An elastic constant C12 of 187.59 GPa, within 7.00 GPa, is sought among 12 crystals of space group I-4m2 that contain boron. For this purpose, the candidates are calculated individually with UPET 0.3.1 at the PET-OMat-S level. Values of volume per atom from earlier calculations are given below for all candidates.

| candidate | volume per atom (Å³) |
|---|---|
| GaB2SbAs2 | 18.6 |
| FeCoB2 | 7.9 |
| Ga2BAsP2 | 18.3 |
| MnCoB2 | 8.0 |
| GaB2PN2 | 9.7 |
| In2BSb2As | 27.6 |
| InB2AsP2 | 16.6 |
| FePdB2 | 9.3 |
| Ga3B2N5 | 9.2 |
| CoPtB2 | 9.4 |
| Al2BAsP2 | 18.3 |
| Ga2BP3 | 17.5 |

In earlier results for crystals of space group I-4m2 that contain boron, the volume per atom and the elastic constant C12 mostly change in opposite directions. This relation, limited to crystals of space group I-4m2 that contain boron, served as a guide in the search.

1. The first candidate is GaB2PN2, for which an elastic constant C12 of 36.45 GPa is obtained.
2. As the value falls short of the target, a candidate with a smaller volume per atom is chosen, namely FeCoB2 (7.9 Å³), which yields 202.32 GPa.
3. From a linear estimate, a volume per atom of about 8.1 Å³ is expected to give the target. The calculation is therefore performed for MnCoB2 (8.0 Å³), the closest remaining candidate, giving 248.93 GPa.
4. For MnCoB2, the deviation from the target increased rather than decreased, indicating that the volume per atom does not fully account for the result. The search proceeds nonetheless. Since the value is too high, the search moves to a larger volume per atom. For CoPtB2, with 9.4 Å³, 185.84 GPa is obtained.

A value of 185.84 GPa is obtained for CoPtB2, which meets the target after four runs.